For Pt2Si (I4/mmm), the question is which pressure brings the Fermi velocity to 10.580 ×10⁵ m/s, within 0.009 ×10⁵ m/s. This is answered by calculations with LDA in Quantum ESPRESSO. Runs are limited to 0, 2.5, 5 and 7.5 GPa, and no intermediate settings are available.

The initial calculation at 7.5 GPa yields 10.447 ×10⁵ m/s. A value that is too low at the outermost setting leaves only one direction for the search. The next run therefore used 5 GPa, and the value obtained was 10.514 ×10⁵ m/s. A linear estimate from the last two results places the target near 2.5 GPa. We therefore run at 2.5 GPa, the closest available setting, and obtain 10.578 ×10⁵ m/s. At 2.5 GPa we obtain 10.578 ×10⁵ m/s, which meets the target. In total, three runs were needed.